Which of the crystals of space group R-3c has the wanted effective electron mass

This entry searches 12 crystals of space group R-3c for one with an effective electron mass of 0.689 mₑ, within 0.030 mₑ. Candidates are calculated one by one with PBE in CP2K 2026.2. Relaxation of the structures was done earlier, with PBEsol. From earlier calculations, the candidates have the following values of minimum direct gap.

| candidate | minimum direct gap (eV) |
|---|---|
| LaAlO3 | 4.02 |
| LiNbO3 | 2.69 |
| MgCO3 | 5.61 |
| TiHgO3 | 1.47 |
| LiAsO3 | 2.47 |
| CdCO3 | 3.81 |
| ZnCO3 | 4.63 |
| YAlO3 | 5.18 |
| LaGaO3 | 3.82 |
| Al2Se3 | 1.34 |
| Al2S3 | 2.78 |
| AlInO3 | 2.17 |

Earlier results for crystals of space group R-3c show that a larger minimum direct gap mostly goes with a larger effective electron mass. This guides the choice.

Starting with CdCO3 gives an effective electron mass of 0.587 mₑ. That is too low. So the next candidate has a larger minimum direct gap: LaAlO3, with 4.02 eV. It gives 0.629 mₑ. The result is below the target. ZnCO3 has a larger minimum direct gap (4.63 eV) and is tried next. It gives 0.694 mₑ. That matches 0.689 mₑ. Search done after three runs.